Locating a crystal with a specified longitudinal speed of sound among crystals that contain phosphorus

The question was which of 13 crystals that contain phosphorus had a longitudinal speed of sound of 7.99 km/s, within 0.20 km/s. The longitudinal speed of sound was calculated for one candidate at a time with r2SCAN in GPAW.

Each candidate's mean atomic mass was available in advance and is shown in the table below.

```
candidate             mean atomic mass (u)
GaP (R-3m)                           50.35
ScNiP (half-Heusler)                 44.87
In4AsP3 (Pm)                         78.39
TaP (I4_1md)                        105.96
LiLaCdP2 (Pmmm)                      64.04
Ga2InSb2P (I-4m2)                    88.13
Ga2In2AsP3 (Amm2)                    67.12
ZnSiAsP (I2_12_12_1)                 49.84
NaSnP (P6_3mc)                       57.56
Ga3As2P (P3m1)                       65.00
Al4SbAsP2 (P-42m)                    45.82
AlP (zinc blende)                    28.98
In2SbP (P-4m2)                       95.59
```

For crystals that contain phosphorus, a higher mean atomic mass had mostly coincided with a lower longitudinal speed of sound in earlier results, so candidates were selected with this in mind.

The calculation for In2SbP, the first candidate, gave 4.10 km/s. As the result lay below the target, AlP (zinc blende) was taken next for its lower mean atomic mass of 28.98 u, and it gave 8.28 km/s. Since the result was too high, the next candidate was chosen with a higher mean atomic mass. This was ScNiP (44.87 u), which gave 7.02 km/s. No candidate was found to meet the requirement. From the computed values and the search rule, the mean atomic mass of the wanted crystal was expected to lie between 28.98 u and 44.87 u. None of the candidates not yet calculated fell there. The best result remained 8.28 km/s, obtained for AlP (zinc blende), after three runs in total.